Problem: find the strain along [100] under uniaxial stress at which the volume per atom of Tl2BiSbTe4 (C2/m) reaches 35.09 Å³ within 0.02 Å³. The volume per atom is calculated with PBE in GPAW 26.7.0. Runs can be performed at -0.75, 0, +0.75 and +1.5 %, and at no other setting.

Run 1: at 0 %, result 35.22 Å³. The current result is too high, and stretching a crystal usually gives it more volume. The search therefore moves to -0.75 %. Result: 35.10 Å³. The deviation from 35.09 Å³ is within the tolerance. The search is complete after two runs.